**Finding the pressure that gives SiO2 (P3_221) a chosen minimum direct gap**

We look for the pressure that brings the minimum direct gap of SiO2 (P3_221) to 8.19 eV, allowing a tolerance of 0.05 eV. The calculations use HSE06 in VASP 6.6.1. The crystal structures had been relaxed beforehand with a different method, r2SCAN. Calculations are available only at 0, 4, 8 and 12 GPa, so the answer has to be one of these settings.

A first calculation at 4 GPa yields 8.34 eV. The result lies above the target, and the direction is not yet known, so we add a run at 12 GPa. It gives 8.65 eV. The linear estimate from the last two runs is about 0.1 GPa. The nearest setting we can use is 0 GPa, giving 8.11 eV. The results for the adjacent settings 0 GPa and 4 GPa straddle 8.19 eV, and neither is close enough. Of the two, 0 GPa is nearer, giving 8.11 eV. Drawing a straight line between the two results, one would expect to reach the target at about 1.4 GPa.